# Search over biaxial strain in its plane for a target ionisation energy of TlI (single layer)

Goal: an ionisation energy of 5.60 eV (tolerance 0.02 eV) for TlI (single layer), by adjusting the biaxial strain in its plane. Method: r2SCAN in GPAW 26.7.0. The available settings are limited to 0, +1.5, +3 and +4.5 %, and I have no runs at any other value.

I began with a run at +4.5 %, which gave 5.81 eV. Because the first result was too high at the extreme setting, only one side of the range is left to search. I took +3 % next and obtained 5.71 eV.

A straight line through the last two runs reaches the target at about +1.3 %. The nearest available setting is +1.5 %, which gave 5.59 eV. The result lies within the tolerance of the target, so no further runs are needed.

Below I list the complete set of runs described so far, ordered as they were made.

```
strain (%)  ionisation energy (eV)
4.5                           5.81
3                             5.71
1.5                           5.59
```